### Matching a target elastic constant C44 among crystals that contain carbon

The search covers 9 crystals that contain carbon. The goal is an elastic constant C44 of 26.52 GPa, within 5.00 GPa. Each candidate is calculated in turn with PET-MAD-S 1.6 in UPET. Earlier calculations provide the formation energy of every candidate. The table shows them.

```
candidate         formation energy (eV/atom)
TiRuC (P-62m)                         -0.396
Nb2W2CN3 (P3m1)                       -0.678
Tl2CS (R-3m)                           0.837
HfWCN (P4/mmm)                        -0.741
Y2Hf3PC4 (R3m)                        -0.921
NbWCN (P4/mmm)                        -0.288
Ge3C (P3m1)                            0.560
TiTa2CN2 (P-6m2)                      -1.160
TaNb6C7 (R-3m)                        -0.695
```

Earlier results for crystals that contain carbon show that a higher formation energy mostly goes with a lower elastic constant C44. This guides the choice among the candidates.

The search starts with Y2Hf3PC4, whose elastic constant C44 is 124.71 GPa. Since this exceeds the target, the search moves to a higher formation energy. NbWCN has -0.288 eV/atom and gives 38.19 GPa. The result is above the target, so a crystal with a higher formation energy comes next. This is Ge3C, with 0.560 eV/atom. Its result is 52.24 GPa. This is a step away from the target, contrary to the rule of thumb. The formation energy of Ge3C did not predict it well. The search continues. Since the value is too high, the next candidate should have a higher formation energy. We take Tl2CS, with 0.837 eV/atom, which gives 29.15 GPa. Its value meets the target of 26.52 GPa. This is the crystal that was looked for.